The target is a volume per atom of 13.225 Å³ for ScTaMn4 (P-6m2), with a tolerance of 0.020 Å³. The setting to be varied is the biaxial strain in the (0001) plane. All runs use PBEsol in Quantum ESPRESSO. Only the settings 0, +0.8, +1.6 and +2.4 % can be computed. Values between them are not available.

The first setting is 0 %. It gives 12.933 Å³. The current value is too low. We recall that stretching a crystal usually gives it more volume. This points to +0.8 % as the next setting, and the calculation gives 13.032 Å³. A straight line through the last two runs reaches the target at about +2.36 %. The nearest available setting is +2.4 %. It gives 13.236 Å³. This is within the tolerance. No further run is needed.